## Searching crystals that contain sulfur for a target band gap

This search goes through 11 crystals that contain sulfur one at a time, calculating the band gap with PBEsol+D3 in SIESTA, until one reaches 1.86 eV within 0.09 eV. Earlier calculations give the mean nearest-neighbour distance of each candidate:

| candidate | structure | mean nearest-neighbour distance (Å) |
|---|---|---|
| In4Se3S | P2_1 | 2.622 |
| GeS2 | I-42d | 2.255 |
| SnSeS | P3m1 | 2.647 |
| BaB2S4 | Cc | 2.042 |
| SnS2 | P6_3mc | 2.590 |
| MgZn3Se2S2 | P3m1 | 2.367 |
| Li2S | P6_3/mmc | 2.294 |
| Sn4Te3SeS4 | P3m1 | 2.729 |
| SnS2 | I-42d | 2.433 |
| Ga4Se3S | R3m | 2.430 |
| MgCdS2 | R3m | 2.461 |

For crystals that contain sulfur, earlier results show that a larger mean nearest-neighbour distance mostly goes with a smaller band gap. The choice of candidate follows this.

1. First up is Ga4Se3S: its band gap comes out at 0.89 eV.
2. Since the value falls short, we chose GeS2, with a smaller mean nearest-neighbour distance of 2.255 Å, and obtained 1.80 eV.

That identifies the crystal sought, and no further candidates are needed.